### Finding the pressure at which Li2CN2 (I4/mmm) reaches a given mean nearest-neighbour distance

We seek the pressure at which Li2CN2 (I4/mmm) has a mean nearest-neighbour distance of 1.516 Å, to within 0.002 Å. The mean nearest-neighbour distance is calculated with rSCAN using GPAW 26.7.0. Consider only 0, 3, 6 and 9 GPa, since runs at any other setting are not possible here.

We begin at 0 GPa and obtain 1.563 Å. With the value too high, the next setting is chosen on the side indicated by the fact that pressure usually brings the atoms closer together. This is 6 GPa, and the result is 1.528 Å. A linear estimate based on the last two runs gives about 8.1 GPa. At 9 GPa, the nearest available setting, the result is 1.515 Å. Since this agrees with the target 1.516 Å within the tolerance, the search stops here.